This search asks which of 9 crystals of space group P4/mmm reaches a density of 7.89 g/cm³, with a tolerance of 0.30 g/cm³. The calculations use PBE in VASP and treat the candidates one by one. For each candidate the mean atomic mass is known in advance, as the following table shows.

| candidate | mean atomic mass (u) |
|---|---|
| Cd3F | 89.06 |
| Sr3O | 69.71 |
| TbIr2P | 143.59 |
| MoTe5 | 122.33 |
| CaCl | 37.76 |
| MgSnN | 52.34 |
| HfS4 | 61.35 |
| TiTa7 | 164.31 |
| LiRhH2C | 24.78 |

We can let earlier results guide the search. Among crystals of space group P4/mmm, those with a higher mean atomic mass have mostly also shown a higher density.

Our first choice is TiTa7. Its density turns out to be 15.03 g/cm³.

To bring the value down toward the target, we pick a crystal with a lower mean atomic mass, namely Sr3O with 69.71 u. It yields 3.23 g/cm³.

Estimate by straight line: mean atomic mass ≈ 107.07 u. Next MoTe5 (122.33 u): 6.19 g/cm³.

A linear estimate from the last two results gives a mean atomic mass of about 152.55 u. The closest remaining candidate is TbIr2P, at 143.59 u. The result is 11.97 g/cm³.

This is where the search finishes, and it finishes without finding the crystal we wanted. From what we have learned so far, and following the rule behind the search, its mean atomic mass ought to fall between 122.33 u and 143.59 u. None of the remaining candidates has a mean atomic mass in that interval, so no further runs are needed. For reference, the best result came from MoTe5, at 6.19 g/cm³.